The candidates are 12 crystals of three elements. The goal is a bulk modulus of 241 GPa, within 9 GPa. We calculate the bulk modulus of one candidate after another, with PET-MAD-S 1.6 in UPET 0.3.1. Each candidate has a known mean nearest-neighbour distance from earlier calculations. See the table.

| candidate | structure | mean nearest-neighbour distance (Å) |
|---|---|---|
| Ga3InSb4 | P-43m | 2.690 |
| In5AsN4 | R3m | 2.199 |
| CuPSe | Pnma | 2.220 |
| Si2GeC | P-4m2 | 2.062 |
| Ga3Bi2P | Imm2 | 2.503 |
| Na3AsS3 | R3c | 2.506 |
| HfMo5N6 | P-6m2 | 2.166 |
| ZrPdSn | half-Heusler | 2.751 |
| Al5Sb3As2 | I-4m2 | 2.578 |
| HfWN2 | Ama2 | 2.194 |
| Cu3AsS3 | R3c | 2.251 |
| MgHgS2 | P-4m2 | 2.484 |

Earlier results for crystals of three elements show that a larger mean nearest-neighbour distance mostly goes with a lower bulk modulus. We use this to choose.

1. HfWN2 is calculated first. Its bulk modulus is 287 GPa.
2. Above the target. The next candidate, Cu3AsS3, has a larger mean nearest-neighbour distance of 2.251 Å. It gives 46 GPa.
3. The last two results give a straight line. The target lies at a mean nearest-neighbour distance of about 2.205 Å. Of the candidates left, In5AsN4 is closest (2.199 Å). It gives 110 GPa.

Step back over the results. The rule and the values so far bound the mean nearest-neighbour distance from 2.194 Å to 2.199 Å. No untried candidate fits inside these bounds. Best value reached: 287 GPa, for HfWN2. Runs made in total: three runs.